## Locating a target elastic constant C44 within crystals of space group R3 that contain oxygen

MACE-MPA-0 calculations in MACE 0.3.16 are used to identify, among 11 crystals of space group R3 that contain oxygen, a crystal whose elastic constant C44 equals 84 GPa within 1 GPa. One candidate is calculated at a time. Earlier calculations provide the volume per atom of every candidate, and these values are collected below.

| candidate | volume per atom (Å³) |
|---|---|
| HfTiCd2O6 | 13.167 |
| LaSc2GaO6 | 12.328 |
| Ti2AlGaO6 | 10.125 |
| LaSc2AlO6 | 12.244 |
| FeNi2AsO6 | 10.023 |
| LaRu2BiO6 | 12.711 |
| HfMn2SnO6 | 12.605 |
| TiCoNiSnO6 | 11.098 |
| Na3LiNb2Sb2O12 | 11.891 |
| HfAl2SnO6 | 11.103 |
| LaSc2InO6 | 14.588 |

Among crystals of space group R3 that contain oxygen, a lower elastic constant C44 has mostly been found together with a larger volume per atom in earlier work. The selection is guided accordingly.

For LaSc2InO6, chosen as the starting candidate, the elastic constant C44 is found to be 42 GPa.

The value falls short of the target, so a candidate with a smaller volume per atom is chosen. For TiCoNiSnO6 (11.098 Å³), 70 GPa is obtained.

As the result is too low, FeNi2AsO6 is calculated next, its volume per atom of 10.023 Å³ being smaller. It yields 84 GPa.

This crystal is therefore the one sought, and the search was ended after three runs.